The aim is to find the share of S replaced by Se at which the volume per atom of YAuS2 (P3m1) reaches 24.93 Å³, within 0.10 Å³. This is determined with PET-OMat-S calculations in UPET 0.3.1. Runs are available at 0, 16.7, 66.7, 83.3 and 100 % and at no intermediate or further settings.

The run at 83.3 % is the first and gives 27.37 Å³. The result is too high. A second run at 66.7 % is needed to see the direction of the change and gives 26.71 Å³. A straight line through the last two runs reaches the target at about 22 %. The nearest available setting is 16.7 %, which gives 25.16 Å³. The last step went in the right direction but not far enough, so the next run is at 0 %. It gives 24.66 Å³. The search ends without a setting that fits. Between 0 % and 16.7 %, two neighbouring settings, the result passes 24.93 Å³, yet neither is close enough. The best is 16.7 % at 25.16 Å³. Interpolating linearly gives about 9 % for the target.